Problem: find the strain along [110] under uniaxial stress for which the volume per atom of C (diamond) equals 5.51 Å³ within a tolerance of 0.01 Å³. Calculations use LDA in GPAW. Consider only -2.4, -1.6, -0.8 and 0 %, since runs at any other setting are not possible here.

The first run, at -2.4 %, gives 5.40 Å³.
The current result is too low. It is known that stretching a crystal usually gives it more volume. The search therefore moves to -0.8 %, which gives 5.47 Å³.
A straight line through the last two runs reaches the target at about +0.11 %. The nearest available setting is 0 %, which gives 5.51 Å³.
Since this agrees with the target 5.51 Å³ within the tolerance, the search stops here.